The question here is which of 11 crystals that contain magnesium has a formation energy of -1.1397 eV/atom, to within 0.1000 eV/atom. I calculated the formation energy of the candidates one after another with PBEsol, using CP2K.

Earlier calculations provide the mean nearest-neighbour distance for each of the candidates. These values are collected in the table below.

```
candidate,mean nearest-neighbour distance (Å)
Mg4SiSnO8 (F-43m),1.891
Sr2MgReS6 (Fm-3m),2.554
MgAuSn (half-Heusler),2.811
MgZr4O8 (R-3m),2.136
Lu3MgO (Pm-3m),2.517
MgCo6Ge6 (P6/mmm),2.437
Mg3ZnO4 (P4/mmm),2.121
LiMg2In2Pd3 (P-4m2),2.775
MgHgO2 (P-4m2),2.069
RbNaMg2F6 (P4/mmm),2.162
MgCdGeSnO6 (R3),1.998
```

I chose candidates using a trend seen in earlier results for crystals that contain magnesium: those with a larger mean nearest-neighbour distance mostly also have a higher formation energy. The search opened with LiMg2In2Pd3, which yielded -0.5277 eV/atom. With the result too high, I selected Sr2MgReS6, which has a smaller mean nearest-neighbour distance of 2.554 Å. It yielded -1.0388 eV/atom. A linear estimate from the last two results places the target near a mean nearest-neighbour distance of 2.510 Å. The nearest remaining candidate is Lu3MgO, with 2.517 Å, which gave -1.1843 eV/atom. This crystal is therefore the one I was looking for.